The aim was to find the biaxial strain in the (111) plane at which ScRu (CsCl type) attained a mean nearest-neighbour distance of 2.6602 Å within 0.0040 Å. Calculations were performed with LDA in SIESTA 5.4.2. Only the settings 0, +1, +2 and +3 % were available for the calculations.

The search began at 0 %, which gave 2.7211 Å. With the first result too high at an end of the available range, all remaining candidates lay on a single side. +1 % was tried next and gave 2.6902 Å. A linear estimate from the last two runs placed the target near +2.0 %. The run at +2 %, the closest available setting, yielded 2.6619 Å. This value fell within the tolerance, so the search was concluded after three runs.